The search described below seeks the biaxial strain in the (0001) plane at which AlGa7As6P2 (R3) has a mean nearest-neighbour distance of 2.4280 Å, within 0.0008 Å, with every run done with GFN1-xTB in tblite 0.8.0. Runs are available at -1.2, 0, +1.2 and +2.4 % and at no other settings, which means the setting in question can only be one of these.

A first calculation at 0 % yields 2.4230 Å.

It is known that stretching a crystal usually moves its atoms apart. With the current value too low, this pointed the search toward +2.4 %, and the run there gave 2.4331 Å.

A linear estimate from the last two results places the target near +1.2 %. The closest setting available is +1.2 %, where the value is 2.4282 Å.

This lies within the tolerance, so the search ends here after three runs.